Which of 13 crystals of space group P3m1 has a minimum direct gap of 1.6 eV, within 0.1 eV? We answer this one candidate at a time. Each calculation uses PBEsol in VASP. The table gives the formation energy for each candidate. These values come from earlier calculations.

| candidate | formation energy (eV/atom) |
|---|---|
| LiSbSe2 | -0.529 |
| GaIn2P3 | -0.239 |
| MgCd3Te2Se2 | -0.563 |
| Al5BP6 | -0.395 |
| Sc2Ga3BiN6 | -0.577 |
| Mg2ZnCdS4 | -1.049 |
| Zn4SeS3 | -0.767 |
| LaAl3O6 | -2.731 |
| Ge5PbC6 | 0.630 |
| Si11Ge | 0.013 |
| TiSi2GeO8 | -2.567 |
| Zn5CdSe2S4 | -0.717 |
| HfTi2SiC4 | -0.160 |

Earlier results for crystals of space group P3m1 show a pattern. Those with a higher formation energy mostly have a smaller minimum direct gap. This guides the choice.

The search begins with Si11Ge. It gives 0.8 eV. The result lies below the target. So we move to a lower formation energy. Zn5CdSe2S4, with -0.717 eV/atom, gives 1.3 eV. The last two results define a straight line. It reaches the target at a formation energy of roughly -1.155 eV/atom. The nearest candidate left is Mg2ZnCdS4, at -1.049 eV/atom, which gives 1.9 eV. A linear estimate asks for a formation energy of about -0.883 eV/atom. Of the remaining crystals, Zn4SeS3 is nearest, with -0.767 eV/atom. This gives 1.6 eV. This crystal is the one we were looking for. The search ends.